Using PBEsol in FLEUR MaX-R8.1, I calculate the band gap of one candidate at a time until one of 9 crystals that contain hafnium reaches 3.147 eV, within 0.100 eV. The geometries were fixed in advance by a relaxation with PBE, and these calculations used them as they were. The table below gives the mean atomic mass of each candidate, which is known in advance.

```
candidate           mean atomic mass (u)
Hf3Sb (P6_3/mmc)                   164.3
ZrHfN2 (P-3m1)                      74.4
LiHf2BiO6 (P4/mmm)                  66.9
MgHfHg6 (P-6m2)                    175.8
ZrHfO4 (R-3m)                       55.6
BaHf2SnO6 (Pmm2)                    70.9
HfO2 (rutile)                       70.2
Zr3HfCu2 (P2/m)                     96.5
HfTiO4 (I4_1md)                     48.4
```

Earlier results for crystals that contain hafnium show that those with a higher mean atomic mass mostly have a smaller band gap. I use this to guide my choice.

For ZrHfN2, the first crystal I calculate, the result is 0.000 eV.

To bring the value up, I go to a crystal with a lower mean atomic mass: ZrHfO4 (55.6 u). It gives 3.335 eV.

Too high, so the next candidate should have a higher mean atomic mass. I pick HfO2, with 70.2 u, which gives 3.800 eV.

For HfO2 the result went against the rule of thumb and away from the target. This tells me that more than the mean atomic mass matters, and I go on with the search. To bring the value down, I go to a crystal with a higher mean atomic mass: BaHf2SnO6 (70.9 u). It gives 3.163 eV.

So this is the crystal the search was after, and I stop here.